The question was at which strain along [110] under uniaxial stress the volume per atom of PbTiO3 (P4mm) would reach 13.11 Å³, within 0.01 Å³, and we answered it with PET-OMat-S+D3(BJ) calculations in UPET. Only the settings -1.6, -0.8, 0, +0.8 and +1.6 % are admissible for the calculations.

To begin with we ran at 0 %, and the result was 12.89 Å³.

That was too low, and from one run we could not tell which way to move, so we ran a second one at +1.6 %. It gave 12.81 Å³.

The last move took us away from the target, so next we tried -0.8 %, on the other side. The result was 13.01 Å³.

Joining the last two results with a straight line pointed to about -2.00 % for the target. The run at -1.6 %, the nearest available setting, gave 13.11 Å³.

So we had hit the target within the tolerance and stopped.